Among crystals that contain nitrogen, a crystal with the right band gap

One of 11 crystals that contain nitrogen is wanted with a band gap of 2.75 eV, within 0.10 eV. Candidates are calculated one at a time with PBEsol, using Quantum ESPRESSO. Before these calculations, the crystal structures had been relaxed with a different method, PBE+D3(BJ). For every candidate, the mean atomic mass is known in advance and given in the following table.

| candidate | mean atomic mass (u) |
|---|---|
| NbBrN (P3m1) | 62.27 |
| AsPI4N2 (Cm) | 80.19 |
| AlGaSbN (R3m) | 58.12 |
| Ta2PN2F (Pc) | 73.31 |
| B3SbN4 (Pmm2) | 26.28 |
| HfNCl (R-3m) | 75.98 |
| AlB5N6 (R32) | 13.76 |
| Ta2PBrN2 (Pc) | 83.47 |
| AlBN2 (P3m1) | 16.45 |
| AlB7N8 (Imm2) | 13.42 |
| AsPN2Cl4 (Cm) | 34.46 |

Earlier results for crystals that contain nitrogen offer a useful guide: among them, a higher mean atomic mass mostly goes with a smaller band gap. That pattern shapes the choice of which candidate to try. To start with, AlGaSbN is calculated and gives 0.00 eV. Since the value is below the target, the search moves to a crystal with a lower mean atomic mass, namely AlB7N8 (13.42 u), which gives 2.77 eV. That is within the tolerance, so this crystal is the one the search was looking for, found after two runs.